At which share of Sn replaced by Ge does the longitudinal speed of sound of HfNiSn (half-Heusler) reach 4.743 km/s, within 0.010 km/s? Calculations with PET-OMAD-S in UPET can answer this. Runs were possible at a fixed set of settings only. These were 0, 25, 50, 75 and 100 %.

We start at 100 %. The result is 4.797 km/s. The search began at an extreme setting. The result came out too high. Only settings on one side can bring it down, so 75 % is next. The new value is 4.742 km/s. The value is within the tolerance. No further runs are needed. To hit 4.743 km/s exactly, the setting would be roughly 75.5 %, judging by interpolation between the runs.